Matching a target linear thermal expansion coefficient at 300 K within a set of crystals of space group P6/mmm

Among 11 crystals of space group P6/mmm, one with a linear thermal expansion coefficient at 300 K within 0.50 ×10⁻⁶/K of 13.96 ×10⁻⁶/K is sought. Calculations are performed with PET-OMAD-S in UPET 0.3.1 for a single candidate at a time. The Debye temperature of each candidate is known from earlier calculations and is listed below.

| candidate | elastic Debye temperature (K) |
|---|---|
| Hf3TiB8 | 720.6 |
| SrPd5 | 303.7 |
| SrZn5 | 291.8 |
| MgSc3B8 | 1061.5 |
| BaPd5 | 272.5 |
| YCu5 | 331.9 |
| CaPd5 | 329.8 |
| Ti | 426.7 |
| Hf3TaB8 | 648.2 |
| HfTa3B8 | 623.2 |
| YZn5 | 347.4 |

Among crystals of space group P6/mmm, a higher Debye temperature has in earlier results mostly gone with a smaller linear thermal expansion coefficient at 300 K, and the selection is guided accordingly. MgSc3B8 is calculated first. Its linear thermal expansion coefficient at 300 K is 6.90 ×10⁻⁶/K. The value is below the target. A lower Debye temperature is therefore sought, and Hf3TiB8 (720.6 K) is calculated next, giving 6.00 ×10⁻⁶/K. Against the expected tendency, Hf3TiB8 gives a value further from the target. This shows that the Debye temperature alone does not determine the outcome, and the search proceeds. As the result falls short of the target, the next candidate should have a lower Debye temperature. YZn5, at 347.4 K, is chosen and yields 18.29 ×10⁻⁶/K. Drawing a straight line through the two most recent results, one expects the target at a Debye temperature of roughly 478.9 K. Among those left, Ti (426.7 K) is nearest, and its result is 14.11 ×10⁻⁶/K. This result matches the target within the tolerance, so the crystal is the one being looked for. The search required four runs.